There are 14 crystals that contain molybdenum to choose from. We look for one with a formation energy of −0.360 eV/atom, within 0.030 eV/atom, calculating one candidate at a time with rVV10 in the unnamed code. The table below lists the mean nearest-neighbour distance of each candidate, as known from earlier calculations.

\begin{tabular}{lrr}
\hline
candidate & structure & mean nearest-neighbour distance (Å) \\
\hline
TiTaMo2Se8 & Pmm2 & 2.5821 \\
WMoSe4 & P-6m2 & 2.5715 \\
Zr2MoSnTe8 & P2/m & 2.8708 \\
ReMoO6 & Amm2 & 1.8162 \\
WMoSn2S8 & Pmm2 & 2.4760 \\
Re2Mo2Te7Se & Pm & 2.7268 \\
W2MoTe6 & P3m1 & 2.7673 \\
MoSnSe2S2 & Cm & 2.5017 \\
ZrW2MoTe8 & Pm & 2.8065 \\
WMoTe2Se2 & P-6m2 & 2.6707 \\
TiMo3Te8 & P-6m2 & 2.7771 \\
TiReMo2Te8 & Pmm2 & 2.7594 \\
TaMoTe3S & P3m1 & 2.7022 \\
Mo4Te5S3 & Cm & 2.5704 \\
\hline
\end{tabular}

Earlier work on crystals that contain molybdenum shows a common tendency. Those with the larger mean nearest-neighbour distance mostly also have the higher formation energy. The next candidate is chosen with this in mind.

1. We begin with TiTaMo2Se8, which gives −0.684 eV/atom.
2. The value lies below the target. A larger mean nearest-neighbour distance is called for, and W2MoTe6, at 2.7673 Å, gives −0.038 eV/atom.
3. By a linear estimate from the last two results, the target corresponds to a mean nearest-neighbour distance near 2.6750 Å. The closest remaining candidate is WMoTe2Se2 (2.6707 Å), which yields −0.289 eV/atom.

After three runs, the search has not found the wanted crystal. The results and the guiding rule place its mean nearest-neighbour distance between 2.5821 Å and 2.6707 Å, with −0.360 eV/atom as the aim. No untried candidate falls in this interval. The nearest value came from WMoTe2Se2, with −0.289 eV/atom.